Here the question is which of 14 crystals of two elements reaches a Debye temperature of 394.2 K, within 20.0 K. We answer it by calculating one candidate after another with r2SCAN in the unnamed plane-wave code.

Earlier calculations give the mean nearest-neighbour distance of each candidate, as the table below lists.

| candidate | structure | mean nearest-neighbour distance (Å) |
|---|---|---|
| Hf5Se4 | I4/m | 2.755 |
| Ge3C | P-4m2 | 2.167 |
| ZrN | NiAs type | 2.294 |
| Cr2N | P-31m | 1.907 |
| TaRh3 | Cu3Au type | 2.732 |
| FeMo | CsCl type | 2.613 |
| WP | WC type | 2.457 |
| WP2 | P-6m2 | 2.261 |
| AlNi3 | Cu3Au type | 2.493 |
| TaIr5 | C2/m | 2.729 |
| Ta2Pt | I4/mcm | 2.688 |
| OsO3 | ReO3 type | 1.865 |
| ThCo2 | cubic Laves | 2.682 |
| TiO2 | P4_2/mnm | 1.948 |

Among crystals of two elements, a larger mean nearest-neighbour distance mostly goes with a lower Debye temperature, as earlier results show. The search uses this to pick candidates.

1. We begin with Ge3C and obtain 474.9 K.
2. Too high, so we pick a crystal with a larger mean nearest-neighbour distance. The choice is ZrN, at 2.294 Å, which gives 662.4 K.
3. Against expectation, ZrN lands further from the target. The mean nearest-neighbour distance alone does not govern the result, so we keep searching. To bring the result down, the next candidate is Hf5Se4, whose mean nearest-neighbour distance of 2.755 Å is larger. It gives 263.0 K.
4. A linear estimate calls for a mean nearest-neighbour distance of about 2.604 Å. The nearest candidate still untried is FeMo, at 2.613 Å, and its result is 393.8 K.

The search therefore ends with this crystal, after four runs.